## Matching a required minimum direct gap within crystals that contain gallium

The search covers 13 crystals that contain gallium. Target: a minimum direct gap of 2.826 eV, tolerance 0.200 eV. Each candidate is calculated separately with HSE03 in VASP 6.6.1. The geometries used here come from an earlier relaxation with r2SCAN.

Each candidate's mean atomic mass is available in advance, as listed:

```
candidate,structure,mean atomic mass (u)
NaGaSe2,R-3m,62.7
GaIn4AsP4,R3m,72.8
YSc4GaN6,Cm,35.2
GaAgTeS,I2_12_12_1,84.3
Ga6As5P,P3m1,68.7
Zn4AlGaO7,P6_3/mmc,36.2
Ga3InSb4,P3m1,101.4
AlGaIn3P5,R3m,59.6
Ga2TeS2,I4_1md,66.2
GaAl3N4,Cm,25.8
GaB2PN2,P3m1,25.1
AlGa2B3N6,Cm,23.6
GaInO3,Pnma,46.5
```

For crystals that contain gallium, earlier results show that those with a higher mean atomic mass mostly have a smaller minimum direct gap. The next candidate is chosen on this basis.

Ga3InSb4 is calculated first. Its minimum direct gap is 0.159 eV. Since the value falls short of the target, AlGaIn3P5 is chosen next for its lower mean atomic mass of 59.6 u. Result: 1.462 eV. To raise the value, a crystal with a lower mean atomic mass is taken: Zn4AlGaO7, at 36.2 u. Its result is 2.660 eV. This crystal is the one sought. The search is complete.